Calculations with rev-vdW-DF2 in Quantum ESPRESSO 7.5 are run on one candidate at a time to find which of 14 crystals that contain sulfur has a formation energy of -0.74 eV/atom, within 0.03 eV/atom.

For each candidate, the volume per atom from earlier calculations is as follows.

| candidate | structure | volume per atom (Å³) |
|---|---|---|
| Mo4Te2SeS5 | Cm | 20.2 |
| W2MoSnS8 | P-6m2 | 19.0 |
| Pt2Te2SeS | P3m1 | 21.8 |
| ReMo3S8 | Pmm2 | 17.8 |
| ZrReTe2S2 | P-6m2 | 22.8 |
| GeBi2Sb2S7 | P-3m1 | 24.3 |
| BePb4Se4S | I4mm | 26.8 |
| WS2 | R-3m | 17.7 |
| Ge5Se7S3 | P3m1 | 22.0 |
| Ge4Te2SeS | Cm | 25.2 |
| PbSnS2 | R3m | 31.6 |
| Ga2SeS | R3m | 23.3 |
| Ti2ReWS8 | Pmm2 | 18.3 |
| Ge2Sn2Se3S | Pm | 24.8 |

The choice is guided by earlier results for crystals that contain sulfur: where the volume per atom is larger, the formation energy is mostly higher too. The first candidate is ZrReTe2S2, with a formation energy of -0.44 eV/atom. That is too high. The next candidate has a smaller volume per atom: Ti2ReWS8 (18.3 Å³), which gives -1.07 eV/atom. A linear estimate from the last two results places the target near a volume per atom of 20.7 Å³. The closest remaining candidate is Mo4Te2SeS5, at 20.2 Å³, which gives -0.76 eV/atom. The search ends with this crystal, which meets the target after three runs.